Calculations with LDA in SIESTA serve to find the strain along a shortest lattice vector under uniaxial stress at which the minimum direct gap of Ge2PBr (single layer) equals 1.46 eV within 0.02 eV. The geometries come from an earlier relaxation with PBE. Runs could be performed at -2.4, -1.2, 0, +1.2 and +2.4 % and at no other settings.

The first run, at 0 %, gives 1.25 eV. Since the value is too low and one run leaves the direction open, the next run is at +2.4 %, giving 1.05 eV. A linear estimate from the last two runs puts the target near -2.5 %. The closest setting available is -2.4 %, which gives 1.46 eV. With this value inside the tolerance, no further runs are needed.